## Finding a crystal with a chosen volume per atom among crystals of space group Cm

The aim is to find, among 13 crystals of space group Cm, one whose volume per atom comes to 11.78 Å³, within 0.60 Å³. I ran PBEsol in the unnamed plane-wave code for one candidate at a time. Here are the candidates with their mean atomic mass, which I had before the search.

| candidate | mean atomic mass (u) |
|---|---|
| Ga2CuAgTe3Se | 96.58 |
| Ni2Pt7Ir | 167.52 |
| Si7Sn5 | 65.85 |
| MgZnO2 | 30.42 |
| Sc3AlBN5 | 24.27 |
| Ga3In3Sb2As4 | 91.40 |
| ZnCd3HgSe5 | 99.81 |
| Ga3InSb2AsP | 84.18 |
| AlGaIn4P6 | 61.82 |
| TiV2RuO8 | 31.57 |
| Ta5NbC3 | 114.85 |
| ScInO3 | 41.55 |
| Al4SbP3 | 40.33 |

Among crystals of space group Cm, the earlier calculations mostly pair a higher mean atomic mass with a larger volume per atom. I applied this rule only to crystals of space group Cm when choosing the next candidate. First I calculated ScInO3 and got 12.50 Å³. That is too high, so I moved to a crystal with a lower mean atomic mass: Al4SbP3, at 40.33 u. It gave 22.37 Å³. Against the rule of thumb, Al4SbP3 took the value further from the target. The mean atomic mass evidently does not decide everything, but I continued the search. Since the result was too high, the next candidate needed a lower mean atomic mass. I chose Sc3AlBN5, with 24.27 u, and got 10.33 Å³. A linear estimate from the last two results points to a mean atomic mass of about 26.20 u. Among those left, MgZnO2 with 30.42 u comes closest, and its result was 11.83 Å³. With this result within the tolerance, the search is over after four runs, and this is the crystal I was after.